Calculations with rev-vdW-DF2 in VASP 6.6.1 are used to find, among 8 crystals of space group Aea2, one whose band gap is 0.811 eV within 0.060 eV. Candidates are taken one at a time.

Earlier calculations provide the mean nearest-neighbour distance of every candidate, as listed in the following table.

| candidate | mean nearest-neighbour distance (Å) |
|---|---|
| SI | 2.258 |
| SO2 | 1.453 |
| TeO2 | 1.972 |
| TeI | 2.975 |
| SBr | 2.133 |
| SeO2 | 1.657 |
| SeI | 2.500 |
| SCl | 2.034 |

In earlier results for crystals of space group Aea2, a smaller band gap was mostly found where the mean nearest-neighbour distance was larger. This relation, limited to crystals of space group Aea2, is used to select candidates. The first candidate is TeI, with a band gap of 0.651 eV. This is too low, so the next candidate has a smaller mean nearest-neighbour distance: SI, with 2.258 Å. It gives 0.936 eV. A linear estimate from the last two results places the target at a mean nearest-neighbour distance of about 2.572 Å. The nearest remaining candidate is SeI, at 2.500 Å, which yields 0.717 eV. Summary of the unsuccessful search: according to the rule used and the results to date, the required mean nearest-neighbour distance lies between 2.258 Å and 2.500 Å. No candidate left untried falls in that range. Closest value: 0.717 eV, obtained for SeI.